I searched 12 crystals of space group Cm for a minimum direct gap of 0.891 eV, allowing 0.090 eV. The calculations were made with PBE in the unnamed plane-wave code, one candidate after another.

The table below lists the mean nearest-neighbour distance of each candidate, as known from earlier calculations.

```
candidate   mean nearest-neighbour distance (Å)
HfSiGeSnO8                                 1.88
Mg2ZnCdSe4                                 2.55
LaScTa2S8                                  2.42
Ga5InP6                                    2.39
Ge2Bi2Te5                                  2.88
ZnSnBi2O6                                  2.04
GaIn3P4                                    2.49
HfCdO3                                     2.11
YInB2N4                                    1.69
Zn4Cd4Te7S                                 2.66
MgHgS2                                     2.51
Li4GeCS6                                   2.10
```

Among crystals of space group Cm, a larger mean nearest-neighbour distance has mostly gone together with a smaller minimum direct gap in earlier results, and this guided the search.

For HfCdO3, the first candidate, the result was 2.212 eV.

Since this exceeds the target, I turned to a crystal with a larger mean nearest-neighbour distance, namely Zn4Cd4Te7S (2.66 Å), and obtained 0.473 eV.

Since this falls short of the target, I turned to a crystal with a smaller mean nearest-neighbour distance, namely GaIn3P4 (2.49 Å), and obtained 0.490 eV.

To bring the value up, the next crystal needed a smaller mean nearest-neighbour distance. I took Ga5InP6, with 2.39 Å, and the result was 1.107 eV.

Joining the last two results by a straight line suggests a mean nearest-neighbour distance of about 2.43 Å. I took LaScTa2S8 (2.42 Å), the nearest of those left, and obtained 0.981 eV.

This is the crystal sought. The search took five runs in total.